### Search among crystals that contain oxygen for a target effective electron mass

This search covers 11 crystals that contain oxygen. It looks for an effective electron mass of 0.15 mₑ, within 0.02 mₑ. Each run is a PBE+D3 calculation in GPAW for a single candidate. The crystal structures had been relaxed with PBE before these calculations. Earlier calculations give the minimum direct gap for every candidate. The table lists them.

```
candidate   structure  minimum direct gap (eV)
SnO2             Pbcn                    0.779
SnC2O6           C222                    2.146
BaSnP2O8         C2/m                    3.802
MgZn3O4            Pm                    1.267
Ge2SnO6          C222                    2.387
LiH2ClO          Cmcm                    5.393
ZnGa4CdO8        C2/m                    0.733
CsLuS2O8         C2/m                    5.657
GeO2             Pbcn                    1.280
SiO2             Pbcn                    5.051
Mg2Zn3CdO6       P3m1                    1.211
```

Earlier results cover crystals that contain oxygen. Within this group, the effective electron mass is mostly larger when the minimum direct gap is larger. This trend guides the next choice.

CsLuS2O8 is calculated first. It gives 0.56 mₑ.

The value lies above the target. So the next candidate should have a smaller minimum direct gap. GeO2 is chosen, at 1.280 eV. Its result is 0.18 mₑ.

Linear estimate: minimum direct gap of about 0.934 eV. Nearest remaining candidate: SnO2, at 0.779 eV. Result: 0.14 mₑ.

This is the crystal looked for. The search concludes.